Target: a volume per atom of 15.10 Å³ ± 0.03 Å³ for WO3 (P6/mmm), by adjusting the strain along [11-20] under uniaxial stress. Calculations: PBEsol, the unnamed code. Only the settings -2.4, -1.2, 0, +1.2 and +2.4 % are available for runs.

At 0 %, the calculation gives 14.97 Å³. Stretching a crystal usually gives it more volume. With the value so far too low, the search continues at +1.2 %, which yields 15.10 Å³. The result lies within the tolerance, and the search ends after two runs.